We search 11 crystals of space group Pa-3 for a transverse speed of sound of 1.897 km/s. The tolerance is 0.100 km/s. Candidates are calculated one at a time with PBEsol in VASP 6.6.1. Previous calculations already give one property for each candidate. That property is the volume per atom. The table shows it.

```
candidate  volume per atom (Å³)
RuSe2                      17.3
AuSb2                      24.7
RuTe2                      21.6
RuS2                       14.5
RuO2                        9.3
FeS2                       12.6
GeO2                        8.7
HfO2                       11.2
NiSe2                      16.5
GaAs                       20.8
PdTe2                      23.7
```

Earlier results for crystals of space group Pa-3 show a trend. Those with a larger volume per atom mostly have a lower transverse speed of sound. We use this to guide the choice.

First candidate: NiSe2, with a transverse speed of sound of 2.579 km/s. We are above the target. We pick a crystal with a larger volume per atom. That is GaAs, with 20.8 Å³, and it gives 2.761 km/s. The result for GaAs moved away from the target, against the rule of thumb. So the volume per atom is not all that counts. The search continues. We are above the target. We pick a crystal with a larger volume per atom. That is AuSb2, with 24.7 Å³, and it gives 1.707 km/s. Drawing a straight line through the last two results gives about 24.0 Å³ for the volume per atom. Of those left, PdTe2 (23.7 Å³) is nearest: 1.829 km/s. So PdTe2 is the answer: it gives 1.829 km/s. The search used four runs.